Among 14 crystals of two elements, one with a minimum direct gap of 3.18 eV (tolerance 0.10 eV) is sought. The minimum direct gap is calculated candidate by candidate using revPBE in GPAW. The geometries come from an earlier relaxation with r2SCAN.

Known values of mean atomic mass for the candidates are as follows.

| candidate | mean atomic mass (u) |
|---|---|
| MgO (zinc blende) | 20.2 |
| Si3Ge (Fmm2) | 39.2 |
| B2Te5 (I4/m) | 94.2 |
| Bi2O3 (R-3c) | 93.2 |
| SiC (P3m1) | 20.0 |
| Cr2O3 (R-3c) | 30.4 |
| Ga3Ru (P4_2/mnm) | 77.6 |
| In3Ru (P4_2/mnm) | 111.4 |
| NaS (P6_3/mmc) | 27.5 |
| NaS (P-62m) | 27.5 |
| MgF2 (rutile) | 20.8 |
| In2O3 (R-3c) | 55.5 |
| Sn3N4 (P6_3/m) | 58.9 |
| Tl3Ru (P4_2/mnm) | 178.6 |

Among crystals of two elements, a higher mean atomic mass has mostly gone with a smaller minimum direct gap in earlier results. The search uses this to pick the next candidate. B2Te5 is tried first and gives 1.13 eV. This is too low, so a crystal with a lower mean atomic mass is tried next: Si3Ge, whose mean atomic mass is 39.2 u. It gives 0.48 eV. Against expectation, the value for Si3Ge is further from the target, so the mean atomic mass is only part of the picture. As the result is too low, the search moves to a lower mean atomic mass, choosing SiC (20.0 u). This gives 3.12 eV. This is the crystal being sought, so the search ends here.